## Screening films that contain indium for a given ionisation energy

I went looking among 9 films that contain indium for one with an ionisation energy of 5.69 eV (tolerance 0.03 eV), running VASP with r2SCAN+D3(BJ) on one candidate after another. I should mention that the geometries were relaxed beforehand with PBEsol. Earlier calculations give the band gap for each candidate, as follows:

| candidate | crystal structure | film | band gap (eV) |
|---|---|---|---|
| InN(110) | zinc blende | 5.3 Å | 0.800 |
| AlInAsP(11-20) | P3m1 | 8.2 Å | 1.982 |
| Ga3In2As5(11-20) | R3m | 8.2 Å | 1.323 |
| Al2InAsP2(100) | Imm2 | 8.0 Å | 1.606 |
| In3SbP2(100) | Imm2 | 8.6 Å | 1.388 |
| InSb(11-20) | wurtzite | 9.2 Å | 1.272 |
| In3As2N(11-20) | P3m1 | 8.1 Å | 0.747 |
| InCuO2(11-20) | P6_3/mmc | 5.0 Å | 0.473 |
| Al2InSbAs2(100) | Imm2 | 8.4 Å | 1.215 |

I chose with one rule in mind: for films that contain indium, earlier results show the band gap and the ionisation energy mostly rise together, so a larger band gap points to a higher ionisation energy.

First up was InCuO2(11-20), at 4.58 eV. As the last result was too low, the search moved to a larger band gap and took AlInAsP(11-20) (1.982 eV), giving 5.72 eV. So this is the crystal I was looking for, and I stopped after two runs.